## Looking among crystals of two elements for one with a given density of states near the Fermi level

Here the task is to pick, out of 14 crystals of two elements, one whose density of states near the Fermi level is 0.842 states/eV per atom, within 0.020 states/eV per atom. Each candidate is run separately with r2SCAN+D3(BJ)-ATM+SOC in the unnamed code.

The mean atomic mass is already known for every candidate, as listed below.

```
candidate	structure	mean atomic mass (u)
NbGe2	I4/mmm	79.39
CuAu3	Cmmm	163.61
Au5Pd	R32	181.88
Au5Sn	R32	183.93
WC	rock salt	97.93
Nb2Pd	P4/nmm	97.41
Pt2Si	I4/mmm	139.41
V2Pd	P4/nmm	69.43
AgAu5	R32	182.12
InSe	rock salt	96.90
InTe	rock salt	121.21
Ti2Pd	P4/nmm	67.38
AgAu3	Cmmm	174.69
InS	rock salt	73.44
```

Earlier results for crystals of two elements show that those with a higher mean atomic mass mostly have a lower density of states near the Fermi level, which helps guide the choice.

A first run on AgAu3 yields 0.288 states/eV per atom. Too low. Moving to a lower mean atomic mass, the next candidate is NbGe2 at 79.39 u, giving 0.289 states/eV per atom. That is too low, so a crystal with a lower mean atomic mass comes next: Ti2Pd, whose mean atomic mass is 67.38 u. It gives 1.190 states/eV per atom. A straight line through the last two results puts the target at a mean atomic mass of about 72.02 u. Of those left, InS comes nearest (73.44 u), and it gives 0.463 states/eV per atom. The value falls short, so the choice falls on V2Pd, which has a lower mean atomic mass of 69.43 u. It gives 0.854 states/eV per atom. It falls within the tolerance, so the crystal has been found.